# Matching a set band gap within crystals that contain aluminium

To find which of 10 crystals that contain aluminium reaches a band gap of 4.3 eV within 0.2 eV, the band gap is calculated for one candidate after another with LDA in CP2K. Geometries were taken from a prior relaxation with PBE.

Known values of mean atomic mass for the candidates:

| candidate | structure | mean atomic mass (u) |
|---|---|---|
| Al3SbAs2 | Imm2 | 58.8 |
| Sc3AlInN5 | R3m | 34.7 |
| InAlN2 | R-3m | 42.5 |
| AlPO4 | P3_121 | 20.3 |
| YAl3B2N6 | P3m1 | 23.0 |
| Sc2AlGaIn2N6 | Pm | 41.7 |
| Ti4AlInO2 | P-6m2 | 45.7 |
| Al5In4Ni6 | R3 | 63.1 |
| AlN | wurtzite | 20.5 |
| Al4As3P | Cm | 45.5 |

Among crystals that contain aluminium, a higher mean atomic mass mostly goes with a smaller band gap, according to earlier results. The search uses this. Starting with AlPO4 gives a band gap of 5.3 eV. Since the value is above the target, a candidate with a higher mean atomic mass follows: YAl3B2N6, at 23.0 u. Result: 2.2 eV. From the last two points, a linear estimate points to a mean atomic mass of roughly 21.2 u. AlN, with 20.5 u, is the nearest candidate left. Its result is 4.2 eV. This crystal meets the criterion, so no further candidates are checked.